## A target formation energy among crystals of space group P31m

The task: find one of 9 crystals of space group P31m whose formation energy is -0.651 eV/atom, within 0.030 eV/atom. We calculate candidates one by one with WC in SIESTA. Here is the mean nearest-neighbour distance of each candidate, as known from earlier calculations.

```
candidate   mean nearest-neighbour distance (Å)
ScIn5N6                                  2.1393
Al5GaN6                                  1.9013
AlIn5N6                                  2.0551
MgZn2Si3N6                               1.7870
Al2Ga3InN6                               1.9383
AlGa3In2N6                               1.9591
In6SbAs2P3                               2.6017
ZnCd5Te6                                 2.7254
Zn6Te3Se2S                               2.4361
```

Among crystals of space group P31m, a larger mean nearest-neighbour distance mostly goes with a higher formation energy, as earlier results show. This guides our next pick. The first candidate is ScIn5N6. Its formation energy comes out as -0.441 eV/atom. The result lies above the target. The next candidate needs a smaller mean nearest-neighbour distance. We take AlGa3In2N6 (1.9591 Å) and get -0.653 eV/atom. So this crystal is the one we want. The search ends.